The task is to find, among 15 crystals that contain cobalt, a crystal whose density is 13.735 g/cm³ within 0.200 g/cm³. I run SevenNet-0 in SevenNet for one candidate after another.

Below is the mean atomic mass of all candidates, known before the search.

\begin{tabular}{lr}
\hline
candidate & mean atomic mass (u) \\
\hline
SrCo2P2 (I4/mmm) & 53.49 \\
Co2Ni2RuSi10 (I4mm) & 41.14 \\
TiCo3Rh3W (P-4m2) & 89.65 \\
Al4Co2PtRu (Cmmm) & 65.24 \\
CoMo (Pmma) & 77.44 \\
Co3Pd2 (C2/m) & 77.93 \\
HfCo2WSi2 (Pmc2\_1) & 89.39 \\
MnCoNi5Pt (Pmmm) & 75.30 \\
Co2RhIr (R-3m) & 103.25 \\
CoPd (CsCl type) & 82.68 \\
CoPdRu2Si8 (R-3m) & 49.35 \\
Co3NiB2 (Fmm2) & 42.85 \\
Al2CoCu (Pmc2\_1) & 44.11 \\
CoNiAsP (P-3m1) & 55.88 \\
GaFeCo2 (Heusler) & 60.86 \\
\hline
\end{tabular}

Earlier results for crystals that contain cobalt show that those with a higher mean atomic mass mostly have a higher density. I use this to choose the next candidate.

For Co2Ni2RuSi10, the first candidate, I get a density of 5.052 g/cm³. Since the value is too low, I move to Co2RhIr, whose mean atomic mass is higher at 103.25 u. The result is 13.603 g/cm³. This is the crystal I was looking for, so the search ends after two runs.